The biaxial strain in the (001) plane at which SiGeN2O (Cm) attains a chosen density

For SiGeN2O (Cm), we searched for the biaxial strain in the (001) plane that brings the density to 3.75 g/cm³, allowing a deviation of 0.01 g/cm³, using PBEsol as implemented in VASP 6.6.1. Runs are available at -1, 0, +1 and +2 % and at no other settings.

At +2 %, the starting point, the result is 3.62 g/cm³. The value so far is too low. Since stretching a crystal usually lowers its density, the next run moved to +1 %, which gave 3.69 g/cm³. The linear estimate based on the last two runs is about +0.1 %. Running at 0 %, the nearest setting on offer, gives 3.75 g/cm³. This is within the tolerance of the target value, so the search ends here after three runs.

We list the complete sequence of runs below, from first to last.

```
strain (%),density (g/cm³)
2,3.62
1,3.69
0,3.75
```